**The strain along [010] under uniaxial stress at which ZrGeO4 (Cmmm) reaches a target minimum optical phonon frequency**

We look for the strain along [010] under uniaxial stress at which the minimum optical phonon frequency of ZrGeO4 (Cmmm) reaches 128.41 cm⁻¹ within 0.90 cm⁻¹, and answer this with PBEsol calculations in VASP. Calculations are possible at -1, 0, +1 and +2 % and at no intermediate or further settings.

The search begins at 0 %, where the result is 122.64 cm⁻¹. The result falls short of the target, but one run alone does not indicate the direction. A second run at -1 % gives 115.82 cm⁻¹.

A straight line through the two latest results crosses the target near +0.8 %. We therefore calculate at +1 %, the nearest setting, and get 128.19 cm⁻¹. With this value inside the tolerance, no further run is needed.